### Search over strain along [001] under uniaxial stress for a prescribed density of In8Te6SeS (Cmm2)

We sought the strain along [001] under uniaxial stress at which the density of In8Te6SeS (Cmm2) reaches 5.618 g/cm³, within 0.005 g/cm³, using PBE calculations in VASP. Runs are available at 0, +1, +2 and +3 % and at no other settings.

The initial setting of 0 % results in 5.717 g/cm³. Because stretching a crystal usually lowers its density, a result that is too high points towards +2 %. The calculation at that setting gives 5.650 g/cm³. A straight line through the last two runs reaches the target at about +3.0 %. The nearest available setting is +3 %, which gives 5.616 g/cm³. This meets the target within the tolerance, and the search is therefore complete.

The following table gives every run mentioned above, in the sequence in which the runs were carried out.

```
strain (%),density (g/cm³)
0,5.717
2,5.650
3,5.616
```